Searching among films that contain zinc for a target surface energy

Which of 14 films that contain zinc has a surface energy of 0.669 J/m², within 0.020 J/m², is settled here by calculating the candidates one after another with PET-MAD-S 1.6+D3(BJ) in UPET 0.3.1.

Earlier calculations give the mean nearest-neighbour distance of each candidate, as listed below.

| candidate | crystal structure | film | mean nearest-neighbour distance (Å) |
|---|---|---|---|
| Zn2TeSe(11-20) | P3m1 | 6.2 Å | 2.45 |
| ZnSnAsP(010) | Cc | 4.1 Å | 2.39 |
| MgZn4SeS4(11-20) | R3m | 5.9 Å | 2.30 |
| ZnSe(11-20) | wurtzite | 8.1 Å | 2.39 |
| Zn2TeS(11-20) | R3m | 4.1 Å | 2.34 |
| ZnCd4Te4Se(100) | I-4m2 | 9.0 Å | 2.68 |
| ZnAlPS(11-20) | R3m | 5.7 Å | 2.27 |
| Zn2Cd3Se2S3(11-20) | R3m | 8.1 Å | 2.40 |
| Zn2BeHg2Te5(11-20) | R3m | 6.6 Å | 2.59 |
| MgZnF4(100) | Cmmm | 13.4 Å | 1.96 |
| Zn4CdSe5(11-20) | R3m | 6.1 Å | 2.42 |
| Zn3Si2GeN6(10-10) | P31m | 14.0 Å | 1.78 |
| Zn5TeSeS3(100) | Imm2 | 8.0 Å | 2.33 |
| Zn3Cd2S5(11-20) | R3m | 5.9 Å | 2.32 |

Among films that contain zinc, a larger mean nearest-neighbour distance has mostly gone with a lower surface energy in earlier results, and the choice of candidates follows this.

1. With ZnSe(11-20) as the first candidate, the result is 0.535 J/m².
2. Too low a result points to a smaller mean nearest-neighbour distance, and MgZn4SeS4(11-20), at 2.30 Å, is calculated next, yielding 0.660 J/m².

Here the tolerance is met, and this crystal is the one that was looked for.